Using rev-vdW-DF2 in VASP, we calculated the maximum zone-centre phonon frequency without LO shift of one candidate at a time, looking among 11 crystals of space group P6_3/mmc for a value of 797.8 cm⁻¹ within 30.0 cm⁻¹. The table below lists the bulk modulus of each candidate, taken from earlier calculations.

```
candidate  bulk modulus (GPa)
WTe2                    40.41
MoSe2                   49.39
BN                     138.48
BAs                     61.84
WS2                     59.74
GaP                     38.62
BP                      72.79
WSe2                    50.64
HfTe2                   30.90
MoTe2                   40.16
MoS2                    57.84
```

The choice was guided by earlier results for crystals of space group P6_3/mmc: among them, a higher bulk modulus mostly came with a higher maximum zone-centre phonon frequency without LO shift.

1. For the first candidate, WS2, the calculation gave 430.4 cm⁻¹.
2. The last value fell short of the target, so BP, with its higher bulk modulus of 72.79 GPa, was calculated next, giving 961.5 cm⁻¹.
3. A straight line through the last two results put the target at a bulk modulus of about 68.77 GPa. Of the remaining candidates, BAs came nearest, at 61.84 GPa, and gave 816.7 cm⁻¹.

The result was within the tolerance of the target, which identified this crystal as the one sought.